**Searching among crystals that contain ruthenium for a crystal with a chosen density of states near the Fermi level**

This search looks among 11 crystals that contain ruthenium for a density of states near the Fermi level of 0.831 states/eV per atom within 0.030 states/eV per atom. Each candidate is calculated in turn with SCAN in VASP. All structures come from an earlier relaxation with r2SCAN.

Each candidate comes with a known mean atomic mass, listed here.

| candidate | mean atomic mass (u) |
|---|---|
| AlRu (R-3m) | 64.03 |
| TiTaCo3Ru3 (P4mm) | 88.60 |
| TaCuRhRu (P4mm) | 112.12 |
| Al4CoNiRu2 (Cmmm) | 53.46 |
| RuMo3 (P2_1/m) | 97.23 |
| CoRuSi4 (R-3m) | 45.39 |
| TaNbRu6 (P4/mmm) | 110.03 |
| Sr2TaRuO6 (P4/mmm) | 55.33 |
| Al2FeRuO6 (C2/m) | 30.69 |
| SrRuO3 (I4/mcm) | 47.34 |
| Ru2MoSi6 (I4/mmm) | 51.84 |

In earlier results for crystals that contain ruthenium, mean atomic mass and density of states near the Fermi level mostly rise together: a higher mean atomic mass goes with a higher density of states near the Fermi level. This guides the choice.

A first calculation on CoRuSi4 yields 0.278 states/eV per atom. Since the result is too low, RuMo3 is chosen next for its higher mean atomic mass of 97.23 u, and it gives 0.824 states/eV per atom. That matches 0.831 states/eV per atom closely enough, so the search stops after two runs.